### The mean nearest-neighbour distance of TiSiO4 (Cmmm) as a function of the biaxial strain in the (001) plane

Calculations with PBE in CP2K are used to find a biaxial strain in the (001) plane for TiSiO4 (Cmmm). At that setting, the mean nearest-neighbour distance should equal 1.846 Å within 0.002 Å. Only the settings -2, -1, 0, +1 and +2 % can be computed. Values between them are not available.

At 0 %, the starting point, the value is 1.841 Å.

The current value is too low. We recall that stretching a crystal usually moves its atoms apart. This points to +2 % as the next setting, and the calculation gives 1.854 Å.

A linear estimate from the last two results points to about +0.8 %. We take the closest setting, +1 %, and obtain 1.847 Å.

The result is close enough to 1.846 Å. The search is complete after three runs.